### Determination of the pressure at which ZrWO5 (Pmm2) attains a specified minimum direct gap

A value of the pressure is sought for which ZrWO5 (Pmm2) has a minimum direct gap of 0.814 eV, within 0.050 eV. The minimum direct gap is calculated with PBE using the unnamed code. The available settings are restricted to 0, 5, 10 and 20 GPa.

Starting at 0 GPa, the calculation yields 1.889 eV. At the outermost setting used in the first run, the value came out too high, which leaves only the settings on one side. Of these, 5 GPa is taken next and gives 1.300 eV.

From a straight line through the two latest points, the target is expected at about 9.1 GPa. A run at 10 GPa, the nearest possible setting, gives 1.076 eV. The last two runs, joined by a straight line, put the target at roughly 15.8 GPa. The run is made at 20 GPa, the nearest available setting, and gives 0.805 eV. Agreement with the target within the tolerance is reached, and the search is closed, four runs having been made.